**Screening of crystals that contain carbon for a target density**

From 15 crystals that contain carbon, a crystal with a density of 11.13 g/cm³, within 0.30 g/cm³, was sought. Each candidate was calculated individually with r2SCAN in the unnamed plane-wave code.

For all candidates, the mean atomic mass had been determined previously. The values are listed below.

| candidate | structure | mean atomic mass (u) |
|---|---|---|
| TiTaNbCN2 | P1 | 60 |
| Si4GeC3 | P-43m | 28 |
| ZrNbC2 | R-3m | 52 |
| Zr4CN2 | I-4m2 | 58 |
| Si4SnC5 | I-4m2 | 29 |
| Ge3C | C2/m | 57 |
| AlWCO | P3m1 | 60 |
| KCaCO3F | P-6m2 | 23 |
| Sc2Al2SnC2 | R3m | 41 |
| Nb2MoCN2 | I4/mmm | 54 |
| Ta2V2CN | P3m1 | 82 |
| Ti7VC4 | R3m | 36 |
| NbRuMoC | P-6m2 | 75 |
| La2B3C | Amm2 | 54 |
| Hf3TiC2N2 | P4mm | 79 |

The choice was guided by earlier results for crystals that contain carbon, in which a higher mean atomic mass mostly went with a higher density.

Starting with Ti7VC4, we obtained 4.61 g/cm³.

Since the value fell short of the target, the next candidate had a higher mean atomic mass. This was Hf3TiC2N2 (79 u), which gave 11.37 g/cm³.

This value agreed with the target of 11.13 g/cm³ within the tolerance, and the crystal was taken as the one sought.